Search over biaxial strain in the (0001) plane for a wanted minimum direct gap of HfS2 (CdI2 type)

Sought: the biaxial strain in the (0001) plane at which HfS2 (CdI2 type) has a minimum direct gap of 2.60 eV, within 0.02 eV. Calculations with G0W0@PBE in ABINIT 10.8.3. Structures were relaxed beforehand with PBE+D3(BJ). Runs are possible only at -3, -2, -1 and 0 %.

At -3 %: 2.45 eV.

With the value from the extreme setting too low, the search moves inward to -2 %, which gives 2.61 eV.

The search is complete after two runs, as this result lies within tolerance.